The aim is to find the strain along [1-100] under uniaxial stress at which Zn3CdSe3S (R3m) has a volume per atom of 22.04 Å³, within 0.02 Å³. The runs use LDA in VASP 6.6.1. The possible settings are -2, -1, 0, +1 and +2 %. Values between them were not calculated.

The search starts at 0 %. This gives 22.21 Å³.

The result so far was too high. Since stretching a crystal usually gives it more volume, the next run used -1 %. It gave 22.13 Å³.

A straight line through the last two runs reaches the target at about -2.1 %. The nearest available setting is -2 %. It gives 22.05 Å³.

The value is within the tolerance of the target, so the search stopped.

The following table summarizes the runs. Their order is the order in which they were made.

```
strain (%)  volume per atom (Å³)
0                          22.21
-1                         22.13
-2                         22.05
```